At what biaxial strain in the (0001) plane does the volume per atom of Ti4Co7Si3Ge3 (R3m) reach 12.178 Å³, within 0.030 Å³? Calculations with PBEsol in VASP answer this. The choice of setting is limited to -3, -2, -1 and 0 %.

At 0 %, the result is 12.332 Å³.

So far the result is too high. We know that stretching a crystal usually gives it more volume. That points to -1 %, which gives 12.160 Å³. The target is 12.178 Å³, and this result lies within the tolerance. We stop here.